Which of 10 crystals that contain bromine has an effective electron mass of 0.70 mₑ, within 0.05 mₑ? We calculate the effective electron mass for one candidate at a time with PW91 in GPAW. We used crystal structures relaxed earlier with PBE.

The table below summarizes what earlier calculations give for the band gap of each candidate.

```
candidate	band gap (eV)
CuAg3Br4 (P-43m)	0.5
ScAlBr6 (R-3)	2.0
Cu3I2Br (Imm2)	0.5
MgPb2Br6 (P-3m1)	2.7
WSBr (F-43m)	0.9
CuAgBr2 (P3m1)	0.4
Cu3AgBr4 (P-43m)	0.4
ScAlBr2Cl4 (P-1)	2.0
Na4BrCl3 (I4/mmm)	4.7
LiAg3Br2Cl2 (P4mm)	0.8
```

Among crystals that contain bromine, earlier results indicate that the band gap and the effective electron mass tend to rise together. This is used to guide the choice.

Starting with Cu3I2Br, the calculation gives 0.12 mₑ. Since the result is below the target, the next candidate should have a larger band gap. We pick ScAlBr6 (2.0 eV), which gives 1.36 mₑ. A linear estimate through the two most recent results gives a band gap of about 1.2 eV. Of the candidates still available, WSBr lies nearest at 0.9 eV, and its result is 0.72 mₑ. This is the crystal we were looking for, so the search stops here.